Calculations with PBE+D3(BJ) in GPAW were used to find the biaxial strain in the (0001) plane at which Ga4SeS3 (P3m1) attains a minimum direct gap of 0.8 eV, within 0.1 eV. Results can be obtained at 0, +1.2, +2.4 and +3.6 %, and at no other settings.

At 0 %, the first calculation yielded 1.3 eV.

With the first run placed at the end of the range and its value found to be too high, the settings on one side were excluded. The calculation at +1.2 % followed and gave 1.1 eV.

The last step went in the right direction but not far enough, so the next run was made further on, at +2.4 %. It gave 0.8 eV.

This result is within the tolerance, so the search was concluded.